# Finding the pressure that gives SrF2 (fluorite) the wanted change in volume per atom

The question is at which pressure the change in volume per atom of SrF2 (fluorite) reaches -2.8 %, within 0.3 %. I answered it with PBE+D4 calculations in VASP. I can only run it at 2, 4, 6 and 8 GPa.

I started at 4 GPa. That gives -5.1 %. That is too low. One run doesn't show which way to go, so I made a second one at 6 GPa. It gives -7.2 %. A linear estimate through the last two runs points to about 1.8 GPa. 2 GPa is the nearest setting available, and it gives -2.7 %. That is close enough to the target of -2.8 %, and I stopped there.